Crystals of space group P3m1: a search on Debye temperature

We look for a crystal among 10 crystals of space group P3m1 with a Debye temperature of 282.0 K. A deviation of up to 30.0 K is accepted. Each candidate is calculated separately with MACE 0.3.16 at the MACE-MPA-0 level. The table below shows the volume per atom for each candidate. These values come from earlier calculations.

| candidate | volume per atom (Å³) |
|---|---|
| AlInBiAs | 30.83 |
| GePb2C | 24.99 |
| ZrMoCN | 11.65 |
| Ti3W3C2N4 | 9.95 |
| Ni6Pt2Si3Ge | 12.39 |
| Zn6TeSe4S | 24.12 |
| VSi3C4 | 10.77 |
| Ta2VMoC2 | 12.83 |
| Ti2CrCN2 | 9.10 |
| AlGa3SbAs3 | 25.27 |

We pick candidates using earlier results for crystals of space group P3m1. In that group, a larger volume per atom mostly means a lower Debye temperature. For Ti2CrCN2, the first candidate, we get 833.8 K. Too high. We move to a larger volume per atom and try AlGa3SbAs3 (25.27 Å³). The result is 272.5 K. This crystal meets the target of 282.0 K within the tolerance. We stop here, after two runs.